## Searching films with (100) faces for a wanted surface energy

The goal is a surface energy of 0.949 J/m², within 0.070 J/m². The candidates are 13 films with (100) faces. We calculate them one after the other with PET-MAD-S 1.6+D3(BJ), using UPET 0.3.1. We already know the mean nearest-neighbour distance of every candidate from earlier calculations:

```
candidate,crystal structure,film,mean nearest-neighbour distance (Å)
CsLiTeO4(100),I-4,12.1 Å,1.989
Sc4InN5(100),C2/m,4.6 Å,2.011
Ag3BrCl2(100),Immm,4.0 Å,2.502
LiBeAs(100),P4/nmm,7.5 Å,2.331
In2TeS(100),Pmn2_1,4.2 Å,2.653
Ga2InAs3(100),Imm2,6.1 Å,2.467
AlGa2P3(100),I-4m2,7.7 Å,2.327
ZnCd4Te4Se(100),I-4m2,6.7 Å,2.684
Sc5GaN6(100),C2/m,6.8 Å,2.169
BaSrBi(100),Imm2,10.3 Å,3.460
MgHg2Te2S(100),Imm2,6.7 Å,2.624
TiO2(100),Pbcn,4.6 Å,1.782
ScVSi2(100),Pmn2_1,5.4 Å,2.468
```

Which candidate comes next? For films with (100) faces, earlier results help. A larger mean nearest-neighbour distance there mostly means a lower surface energy.

The search begins with Ga2InAs3(100), which gives 0.798 J/m².

The value is below the target. So the next crystal should have a smaller mean nearest-neighbour distance. LiBeAs(100) has 2.331 Å, and it gives 0.916 J/m².

This matches the target of 0.949 J/m². The search ends here.